### The search for a specified volume per atom among crystals of three elements

The task is to find, among 10 crystals of three elements, a crystal whose volume per atom is 17.329 Å³, with a tolerance of 0.300 Å³. Each candidate is calculated in turn using PBE in VASP. For each candidate we already know the mean atomic mass, as listed below.

```json
[
  {"candidate": "AlFe3C", "structure": "Pm-3m", "mean atomic mass (u)": 41},
  {"candidate": "Y5Mn2Fe8", "structure": "I4_1/a", "mean atomic mass (u)": 67},
  {"candidate": "Ta3NbAl4", "structure": "I4/mmm", "mean atomic mass (u)": 93},
  {"candidate": "La3CoNi2", "structure": "Pnma", "mean atomic mass (u)": 99},
  {"candidate": "CoPdGe2", "structure": "P2_1", "mean atomic mass (u)": 78},
  {"candidate": "TaBrN", "structure": "Cmmm", "mean atomic mass (u)": 92},
  {"candidate": "Ta5Nb5Si6", "structure": "I-4", "mean atomic mass (u)": 96},
  {"candidate": "In3SbN2", "structure": "I-4m2", "mean atomic mass (u)": 82},
  {"candidate": "Hf4Ga5Ni", "structure": "P4/m", "mean atomic mass (u)": 112},
  {"candidate": "YMn4Al8", "structure": "I4/mmm", "mean atomic mass (u)": 40}
]
```

For crystals of three elements, previous results indicate that the volume per atom is mostly larger where the mean atomic mass is higher. The search makes use of this when choosing the next crystal. Starting with AlFe3C, we obtain a volume per atom of 10.574 Å³. As the result lies below the target, the next choice is TaBrN, with a higher mean atomic mass of 92 u. It gives 17.485 Å³. This crystal meets the requirement, and the search is complete.